**The volume per atom of crystals of space group Fmmm that contain oxygen: a screening study**

Which of 8 crystals of space group Fmmm that contain oxygen has a volume per atom of 13.8 Å³, within 0.1 Å³? The volume per atom is calculated with PBE+U in VASP, one candidate at a time. The mean atomic mass of each candidate is already known and is listed below.

| candidate | mean atomic mass (u) |
|---|---|
| NaLiV3O7 | 25 |
| Ba2NaNi3O6 | 47 |
| Sr2LiFe3O6 | 37 |
| Sr4In2Co2O9 | 50 |
| Sr4Er2Co6O13 | 50 |
| Sr2GaFeO5 | 42 |
| Ba2MnFeO5 | 52 |
| Sr4Gd2Pt6O13 | 82 |

In earlier results for crystals of space group Fmmm that contain oxygen, the volume per atom is mostly larger when the mean atomic mass is higher. This relation is used to select the next candidate.

Candidate 1 is NaLiV3O7, and the result is 11.1 Å³. This is below the target, so the next candidate has a higher mean atomic mass: Ba2MnFeO5, with a mean atomic mass of 52 u. It gives 15.7 Å³. A straight line through the last two results puts the target at a mean atomic mass of about 41 u. Of the remaining candidates, Sr2GaFeO5 comes nearest (42 u) and gives 14.1 Å³. From a straight line through the last two results, the target corresponds to a mean atomic mass of about 40 u. The nearest candidate left is Sr2LiFe3O6, with 37 u. It gives 13.9 Å³. The result agrees with the target of 13.8 Å³ within the tolerance. The search ends with this crystal.